# Screening crystals that contain indium for a given Debye temperature

We search 15 crystals that contain indium for a Debye temperature of 303 K, within 20 K, calculating one candidate at a time with MACE-MPA-0 in MACE.

The table lists the mean nearest-neighbour distance of every candidate, taken from earlier calculations.

| candidate | mean nearest-neighbour distance (Å) |
|---|---|
| InCu7O4 (C2/m) | 1.9015 |
| Al3In2As2P3 (Cm) | 2.4332 |
| AlInAg2O4 (P-31m) | 2.0317 |
| La2InCu (P4/mmm) | 3.2382 |
| ScInO3 (P6_3/mmc) | 2.0998 |
| ScIn3O6 (Pc) | 2.1373 |
| La2ScInO6 (R3) | 2.1757 |
| AlGa2In2P5 (R3m) | 2.4224 |
| Al2GaInO6 (R3) | 1.9219 |
| Zn2Al3InO8 (Cm) | 1.9281 |
| Al3In2As4P (Imm2) | 2.4762 |
| GaIn5As2N4 (Cm) | 2.1870 |
| AlGa2In3As6 (Cm) | 2.5505 |
| LiInGe (half-Heusler) | 2.7578 |
| LiInTeSe (P3m1) | 2.8396 |

The choice of candidate follows a pattern seen earlier for crystals that contain indium. Where the mean nearest-neighbour distance is larger, the Debye temperature is mostly lower.

First comes Zn2Al3InO8, whose Debye temperature is 569 K.

The last value is too high. A larger mean nearest-neighbour distance points to LiInGe, at 2.7578 Å, which gives 249 K.

A straight line through the last two results puts the target at a mean nearest-neighbour distance of about 2.6178 Å. Of the remaining candidates, AlGa2In3As6 comes nearest, with 2.5505 Å, and it gives 246 K.

Contrary to the expectation from its mean nearest-neighbour distance, AlGa2In3As6 is further from the target. We continue with this in mind. To raise the result, we choose AlGa2In2P5, whose mean nearest-neighbour distance of 2.4224 Å is smaller. The calculation gives 355 K.

The last two results, joined by a straight line, reach the target at a mean nearest-neighbour distance of about 2.4835 Å. Next comes Al3In2As4P, the closest left at 2.4762 Å, which gives 301 K.

Its value matches the target of 303 K within the tolerance, so this is the crystal the search looked for.